## Matching a prescribed mean nearest-neighbour distance within a set of crystals of two elements

Which of 16 crystals of two elements has a mean nearest-neighbour distance of 3.297 Å, within 0.030 Å? We calculate mean nearest-neighbour distance for one candidate at a time, at the CHGNet 0.3.0 level with the chgnet package.

Below, the candidates are listed with their known mean atomic mass.

\begin{tabular}{lrr}
\hline
candidate & structure & mean atomic mass (u) \\
\hline
AlPt3 & Cu3Au type & 153.06 \\
Mg2Au3 & P-3m1 & 127.90 \\
TaCo2 & cubic Laves & 99.61 \\
Ti3Ir & Pm-3n & 83.96 \\
Al2Au & antifluorite & 83.64 \\
PbTe & rock salt & 167.40 \\
CdS & rock salt & 72.23 \\
YFe3 & R-3m & 64.11 \\
LuH2 & fluorite & 59.00 \\
PtRh & R-3m & 149.00 \\
LiCl & rock salt & 21.20 \\
Mn3Sn & P6\_3/mmc & 70.88 \\
V5O12 & C2 & 26.28 \\
Sc2O3 & Ia-3 & 27.58 \\
ZnF2 & Pbcn & 34.46 \\
TiCo & CsCl type & 53.40 \\
\hline
\end{tabular}

For crystals of two elements, earlier results show that a higher mean atomic mass mostly goes with a larger mean nearest-neighbour distance. This trend guides the choice of the next candidate. First in line is PtRh, with a mean nearest-neighbour distance of 2.765 Å. Next is PbTe, whose mean atomic mass of 167.40 u is higher. Its result is 3.287 Å. Since this agrees with the target of 3.297 Å, the search ends with this crystal.